## Candidate selection for a required transverse speed of sound among crystals of space group Imm2

This memo sets out a search among 14 crystals of space group Imm2 for a transverse speed of sound of 1.70 km/s within 0.04 km/s, calculating one candidate at a time with Stillinger-Weber in LAMMPS.

The following table gives the known mean atomic mass for every candidate.

| candidate | mean atomic mass (u) |
|---|---|
| ZnCdHgSe3 | 103 |
| ZnCdHgS3 | 79 |
| Cd4HgSe5 | 105 |
| ZnHg2S3 | 94 |
| Zn5Te2Se3 | 82 |
| ZnCd2TeS2 | 80 |
| ZnHg2Te3 | 142 |
| Hg7SeS6 | 120 |
| ZnCd2Te2Se | 104 |
| Hg5TeSe2S2 | 135 |
| ZnCdHgTe3 | 127 |
| Cd2HgS3 | 87 |
| Zn5Hg2Te6Se | 112 |
| Zn3Cd4S7 | 62 |

For crystals of space group Imm2, previous results indicate that the transverse speed of sound is mostly lower where the mean atomic mass is higher. The choice of the next candidate follows this trend.

We began with ZnCdHgTe3, which gives 1.64 km/s. This is below the target, so a crystal with a lower mean atomic mass was chosen next: Hg7SeS6, whose mean atomic mass is 120 u. It gives 1.73 km/s. This crystal meets the requirement, and no further candidates need checking.